## Pressure as a means of setting the lattice parameter b of SrCaTiSnO6 (Pmmm)

Using LAMMPS at the rigid-ion Morse level, we search for the pressure at which SrCaTiSnO6 (Pmmm) attains a lattice parameter b of 5.53 Å, to within 0.01 Å. The settings considered here are limited to 0, 2.5, 5, 7.5 and 10 GPa.

The search begins at 0 GPa, where the value is 5.58 Å.

The present value is too high. Because pressure usually shortens the lattice parameters, the appropriate next setting is 5 GPa, and this yields 5.53 Å. This value meets the target within the tolerance, and no further calculations are required.